To find which of 11 crystals of space group P4/mmm that contain ruthenium reaches a longitudinal speed of sound of 4.8 km/s within 0.1 km/s, calculations with PBEsol in the unnamed code are made candidate by candidate. Listed below is the mean nearest-neighbour distance of each candidate, taken from earlier calculations.

```
candidate  mean nearest-neighbour distance (Å)
CuRu3                                    2.619
Al2CuRu3                                 2.559
Ta5RuW4                                  2.764
TiTa2Ru3                                 2.679
Co2RuMo                                  2.564
Al2RhRu                                  2.565
In2Ru                                    2.725
AgRu3                                    2.643
Ti2TaRu3                                 2.654
ZnNiRu2                                  2.578
NbIrRu2                                  2.728
```

Among crystals of space group P4/mmm that contain ruthenium, a larger mean nearest-neighbour distance has mostly gone with a lower longitudinal speed of sound in earlier results, and this guides the search.

For NbIrRu2, the first candidate, the result is 6.2 km/s. With the result above the target, Ta5RuW4 is chosen for its larger mean nearest-neighbour distance of 2.764 Å. It gives 4.7 km/s. The crystal thus meets the target within the tolerance, and the search ended.